This entry searches 13 films that contain oxygen for one whose electron affinity is 4.51 eV to within 0.10 eV. Candidates are calculated one after another with PBE+D3(BJ), using SIESTA.

For each candidate the band gap is already known from earlier calculations, and these values are collected in the following table.

\begin{tabular}{lrrr}
\hline
candidate & crystal structure & film & band gap (eV) \\
\hline
BaBiBrO2(100) & I4mm & 4.1 Å & 2.5 \\
RbAlO2(010) & Pna2\_1 & 4.0 Å & 2.3 \\
Ag2O(111) & Pn-3m & 8.3 Å & 0.6 \\
MgZnO2(10-10) & R-3m & 3.5 Å & 1.5 \\
Li2O(110) & antifluorite & 14.7 Å & 3.8 \\
KCaCO3F(11-20) & P-6m2 & 12.7 Å & 4.4 \\
Ba2SO(11-20) & R-3m & 8.3 Å & 2.6 \\
MgSiO3(10-11) & R-3 & 8.0 Å & 3.2 \\
GaInO3(0001) & R-3 & 9.4 Å & 1.7 \\
Ba2LaSbO6(010) & C2/m & 12.1 Å & 2.3 \\
La2O3(0001) & P-3m1 & 5.9 Å & 4.1 \\
ZnCdO2(11-20) & R3m & 6.7 Å & 1.1 \\
Li2SO4(100) & P2\_1/c & 8.1 Å & 6.0 \\
\hline
\end{tabular}

The choice is guided by earlier results for films that contain oxygen, in which the electron affinity mostly falls as the band gap rises.

The calculation for MgZnO2(10-10), the first candidate, yields an electron affinity of 3.59 eV.

The value is too low, which points to a smaller band gap. The next choice, Ag2O(111) at 0.6 eV, yields 4.48 eV.

With this the result falls inside the tolerance, which identifies the crystal that was looked for.